**Choosing the biaxial strain in the (0001) plane at which Hf6CoBi2 (P-62m) attains a required volume per atom**

At which biaxial strain in the (0001) plane does the volume per atom of Hf6CoBi2 (P-62m) reach 21.6 Å³, to within 0.1 Å³? Calculations with PBE in GPAW are used to find out. Only the settings -3, -1.5, 0, +1.5 and +3 % are available for calculation.

The first run, at +1.5 %, gives 22.0 Å³. The value so far is too high. Since stretching a crystal usually gives it more volume, the next setting to try is -1.5 %, which gives 21.3 Å³.

The last two points, joined by a straight line, reach the target at about -0.2 %. The closest available setting, 0 %, gives 21.6 Å³. This is within the tolerance of the target, and the search is complete.